We searched for the biaxial strain in the (001) plane that brings the mean nearest-neighbour distance of SnSiO4 (Cmmm) to 1.852 Å within 0.001 Å, using PET-OMAD-S in UPET. No setting other than 0, +0.8, +1.6 and +2.4 % can be run.

A first calculation at +2.4 % yields 1.859 Å. The current value is too high. Stretching a crystal usually moves its atoms apart, so +0.8 % is the next choice, and it gives 1.844 Å. A straight line through the last two runs reaches the target near +1.65 %. The nearest available setting, +1.6 %, gives 1.851 Å. That is within tolerance, so no further run is needed. The search took three runs.